## Which of the crystals that contain phosphorus has the wanted elastic constant C12

Our goal is an elastic constant C12 of 116.83 GPa, within 4.00 GPa, among 14 crystals that contain phosphorus. We run PET-MAD-S 1.6+D3(BJ) in UPET on one candidate at a time. We start from the mean nearest-neighbour distance of each candidate, which earlier calculations provide. The table shows the values.

```
candidate,structure,mean nearest-neighbour distance (Å)
BP,R-3m,1.8625
CuBiPCl,P3m1,2.3386
TaRuP,half-Heusler,2.5216
GaIn5P6,P-4m2,2.5013
HfPI,P3m1,2.6772
Al2GaIn2P5,R3m,2.3883
Al2InP2N,P3m1,2.2403
In3CuP2Te2,P-4m2,2.5553
Ga6As5P,P3m1,2.4172
B7Sb4P3,R3m,2.0670
Zn2PI,R3m,2.3919
ZnAlPS,R3m,2.3077
SiBPN4,R3,1.4930
Rb5PF2,P4/mmm,2.8335
```

The choice is guided by what earlier results show for crystals that contain phosphorus: where the mean nearest-neighbour distance is larger, the elastic constant C12 is mostly lower.

1. We start with Rb5PF2, which gives 7.65 GPa.
2. We are below the target. The next crystal, B7Sb4P3, has a smaller mean nearest-neighbour distance (2.0670 Å) and gives 66.59 GPa.
3. That is too low, so we move to a crystal with a smaller mean nearest-neighbour distance: BP, at 1.8625 Å. It gives 68.79 GPa.
4. Too low. We pick SiBPN4, whose mean nearest-neighbour distance is smaller at 1.4930 Å, and obtain 115.13 GPa.

Its value is close enough to 116.83 GPa, which makes it the crystal we wanted. The search took four runs.